### Progress on matching a set melting point among crystals of two elements

We set out to find which of 9 crystals of two elements has a melting point of 916.2 K, within 50.0 K, calculating the melting point with PBEsol in VASP for one candidate at a time. Melting was simulated with a machine-learned potential, and the result corrected to PBEsol.

The table below lists the formation energy of the candidates, taken from calculations carried out earlier.

\begin{tabular}{lrr}
\hline
candidate & structure & formation energy (eV/atom) \\
\hline
CaAg & Cmcm & -0.31 \\
CaAl2 & cubic Laves & -0.34 \\
BaGe4 & I4/mmm & -0.30 \\
MgCu2 & cubic Laves & -0.14 \\
LaHg2 & P6/mmm & -0.59 \\
AlAu2 & I4/mmm & -0.36 \\
AlRh & CsCl type & -1.09 \\
AlNi & Pnma & -0.58 \\
TiRh3 & Cu3Au type & -0.64 \\
\hline
\end{tabular}

The selection was guided by the trend seen earlier for crystals of two elements, in which a higher formation energy mostly comes with a lower melting point.

The search opened with BaGe4, which gave 864.0 K. This is too low, so we turned next to a crystal with a lower formation energy, namely CaAg, whose formation energy is -0.31 eV/atom. It gave 906.2 K. This is the crystal that was sought, so the search ended here after two runs.